Problem: from 10 crystals of space group P-43m, find a crystal with a lattice parameter a of 6.0175 Å (tolerance 0.0500 Å). The lattice parameter a is computed with optB88-vdW in SIESTA for one candidate at a time.

The mean atomic mass of each candidate is already known and listed below.

```
candidate  mean atomic mass (u)
VCu3Se4                   69.68
Ga4P3N                    48.23
Be4Se3S                   38.13
VCu3S4                    46.23
Al3InSb4                  85.35
Al3InAs4                  61.93
Si5C3                     22.06
Ga4PN3                    43.99
Al3InN4                   31.47
Al3InP4                   39.96
```

The choice is guided by a trend seen in earlier results for crystals of space group P-43m: where the mean atomic mass is higher, the lattice parameter a is mostly larger.

1. The first candidate is Ga4PN3. Its lattice parameter a comes out as 4.8277 Å.
2. The result is below the target. The next candidate should have a higher mean atomic mass, and Al3InSb4 (mean atomic mass 85.35 u) gives 6.3410 Å.
3. A linear estimate places the target near a mean atomic mass of 76.51 u. The next candidate is VCu3Se4 (69.68 u), the closest of those remaining, with a result of 5.6011 Å.

Taken together, the results so far and the rule that guided the search place the wanted crystal at a mean atomic mass between 69.68 u and 85.35 u. None of the untried candidates falls in that range, so the search ends without a match. The closest result was that of Al3InSb4, at 6.3410 Å.